For Ta2O5 (Cmmm), the aim is to locate the strain along [001] under uniaxial stress at which the volume per atom equals 14.68 Å³ within 0.03 Å³. The runs below were done with RPBE in SIESTA. For this question the available runs cover -1.5, 0, +1.5 and +3 % only.

Starting at +1.5 %, the calculation gives 14.48 Å³.
Given that stretching a crystal usually gives it more volume, a result that is too low calls for a move toward +3 %. The run there gives 14.67 Å³.
With this the result falls inside the tolerance, so no further runs are needed.